**Tuning the band gap of Ba2Zr2Ti3O12 (R-3) through the strain along [11-20] under uniaxial stress**

The aim of this part of the work was to locate the strain along [11-20] under uniaxial stress for which the band gap of Ba2Zr2Ti3O12 (R-3) equals 2.82 eV within a tolerance of 0.01 eV. The calculations were carried out with PBEsol in GPAW 26.7.0. Since runs are possible only at 0, +1.5, +3 and +4.5 %, the answer is restricted to these values.

At +3 %, the initial run gives 2.85 eV.

With the value above the target and only one run available, we probed the dependence with a calculation at 0 %, which gives 2.94 eV.

Drawing a straight line through the last two points suggests that the target is reached at roughly +4.0 %. At the nearest available setting, +4.5 %, the calculation yields 2.82 eV.

This value lies within the tolerance, so the search was complete after three runs.

All calculations referred to in the preceding paragraphs are gathered in the table below, listed chronologically.

```
strain (%)  band gap (eV)
3                    2.85
0                    2.94
4.5                  2.82
```